Crystals that contain magnesium screened by density

Goal: a density of 3.75 g/cm³, with a tolerance of 0.10 g/cm³. Candidates: 13 crystals that contain magnesium. Method: r2SCAN in VASP, one crystal per run.

Already at hand is the mean atomic mass of every candidate:

```
candidate	mean atomic mass (u)
K4MgNi3F12 (Im-3m)	29.2
Mg5ZnTe6 (P-31m)	79.4
MgH2 (Pa-3)	8.8
MgCd3Co2O6 (P31m)	47.9
LaMg2 (Immm)	62.5
Mg5HgTe6 (Cm)	90.6
NaMgAlO3 (C2/c)	20.4
Mg2SiSnO6 (Cm)	29.1
MgCu2Se2 (P-4m2)	61.9
MgPtSb (half-Heusler)	113.7
Mg3Ti2O7 (Cmc2_1)	23.4
MgGeSbAs (I2_12_12_1)	73.4
MgTaO3 (cubic perovskite)	50.7
```

The choice rests on earlier results for crystals that contain magnesium. There, the density is mostly higher where the mean atomic mass is higher. Starting with MgH2 gives 1.61 g/cm³. Below target, so MgCd3Co2O6 is chosen for its higher mean atomic mass of 47.9 u. It yields 5.69 g/cm³. Linear estimate from the last two results: a mean atomic mass near 29.3 u. Of the remaining candidates, K4MgNi3F12, at 29.2 u, comes nearest. Result: 3.80 g/cm³. This is the crystal that was looked for.